Matching a wanted work function among films with (100) faces

Our task is to find, among 12 films with (100) faces, a crystal whose work function is 4.18 eV, within 0.06 eV. Each candidate is calculated in turn with PBE, using GPAW 26.7.0.

Earlier calculations have already provided the mean nearest-neighbour distance for all candidates. They are collected in the following table.

| candidate | crystal structure | film | mean nearest-neighbour distance (Å) |
|---|---|---|---|
| TiCoSi(100) | Pnma | 9.2 Å | 2.3450 |
| Co2Cu4Ag(100) | C2/m | 10.5 Å | 2.4733 |
| Li2Mg(100) | Cmcm | 4.9 Å | 3.0063 |
| ScAg2(100) | – | 7 Å, Ag at the surface | 2.8502 |
| Mn2GaSi(100) | Pmn2_1 | 7.7 Å | 2.4375 |
| VO2(100) | rutile | 4.6 Å | 1.8057 |
| CoAsP(100) | P2_1 | 5.2 Å | 2.2107 |
| FeCoB2(100) | Pmn2_1 | 6.0 Å | 1.9330 |
| NiPtGe2(100) | Pmn2_1 | 3.7 Å | 2.4918 |
| Ga5Mo2(100) | P4/mbm | 9.1 Å | 2.6234 |
| Pt2SiGe(100) | Pmn2_1 | 5.5 Å | 2.4325 |
| BaSr2Si3(100) | – | 8 Å, Sr at the surface | 2.8896 |

Earlier results for films with (100) faces show that those with a larger mean nearest-neighbour distance mostly have a smaller work function. We use this to guide the choice. First we calculate VO2(100) and find 5.54 eV. The value lies above the target. Moving to a larger mean nearest-neighbour distance, we calculate Mn2GaSi(100), whose mean nearest-neighbour distance is 2.4375 Å, and get 4.51 eV. A straight line through the last two results puts the target at a mean nearest-neighbour distance of about 2.6399 Å. Among the crystals left, Ga5Mo2(100) comes nearest, with 2.6234 Å, and it gives 4.41 eV. Too high, then, and so the next candidate should have a larger mean nearest-neighbour distance. We take ScAg2(100) (2.8502 Å) and find 3.61 eV. With four runs completed, the search has found nothing, and it is worth seeing why it stops. The rule guiding the search, applied to the results so far, calls for a mean nearest-neighbour distance between 2.6234 Å and 2.8502 Å when aiming at 4.18 eV. No untried candidate falls between those values. The closest we came was 4.41 eV, for Ga5Mo2(100).